Among 11 crystals that contain carbon, the aim is one with a density of 8.12 g/cm³, within 0.30 g/cm³. Candidates are calculated one after another with SevenNet-l3i5 in SevenNet 0.13.0. Each candidate's mean atomic mass is known beforehand and listed here.

| candidate | structure | mean atomic mass (u) |
|---|---|---|
| Ti3Nb3Al2C4 | P3m1 | 43.7 |
| NaAuC2N2 | R-3 | 45.3 |
| Ta2Al3C4 | P6_3/mmc | 54.5 |
| HfTi2CN2 | I4mm | 52.4 |
| Au2BC2 | I4/mmm | 85.8 |
| NbWCN | Cm | 75.7 |
| Mn3GeC | Pm-3m | 49.9 |
| Ti2NbCN2 | Immm | 38.1 |
| HfW2C3 | P-3m1 | 97.0 |
| Hf8C5 | R-3m | 114.5 |
| SnC | R3m | 65.4 |

Earlier results for crystals that contain carbon point to a rule that holds for most of them: a higher mean atomic mass goes with a higher density. The candidates were picked on that basis.

Ti2NbCN2 comes first. The calculation gives 6.16 g/cm³.

Below the target. HfTi2CN2 has a higher mean atomic mass, 52.4 u, and gives 8.15 g/cm³.

That meets the target of 8.12 g/cm³, and the search stops after two runs.